The biaxial strain in the (0001) plane at which Te (P3_121) reaches the wanted volume per atom

I looked for the biaxial strain in the (0001) plane at which Te (P3_121) has a volume per atom of 36.5 Å³, within 0.1 Å³. The runs used r2SCAN in GPAW 26.7.0. We can only run it at -1, -0.5, 0, +0.5 and +1 %.

First I tried −1 %. The result was 35.5 Å³.
So far the value is too low. Since stretching a crystal usually gives it more volume, the next setting should be 0 %. It gives 35.9 Å³.
A straight line through the last two runs reaches the target at about +1.50 %. The nearest available setting is +1 %. It gave 36.5 Å³.
This lies within the tolerance of the target. The search took three runs.